Among 15 crystals of space group Cmmm, one with a band gap of 2.790 eV ± 0.200 eV is sought. Each candidate is calculated in turn, using G0W0@PBE in VASP. Geometry relaxation was done separately, with PBEsol.

For each candidate the mean atomic mass is known in advance:

```
candidate  mean atomic mass (u)
Si3SnO8                    27.6
TaSbO4                     61.1
Na2YSe2F                   52.0
Ca4ZnCdN4                  39.4
ScNbO4                     33.6
TiSiO4                     23.3
AlAuF4                     50.0
SiGeSn2O8                  38.8
LiAlF4                     18.3
Sc3InN4                    38.2
ZrTiO4                     33.8
Na2YTe2F                   68.2
YNbO4                      41.0
SnSiO4                     35.1
YTaO4                      55.6
```

For crystals of space group Cmmm, earlier results indicate that band gaps mostly fall as mean atomic masses rise. Candidates are chosen accordingly. Candidate 1, Si3SnO8: band gap 5.768 eV. Above target. YNbO4, whose mean atomic mass is higher at 41.0 u, gives 3.770 eV. From a straight line through the last two points, the target corresponds to a mean atomic mass of about 47.6 u. AlAuF4, at 50.0 u, comes nearest among those left and yields 2.815 eV. This is the crystal that was sought. The search ends.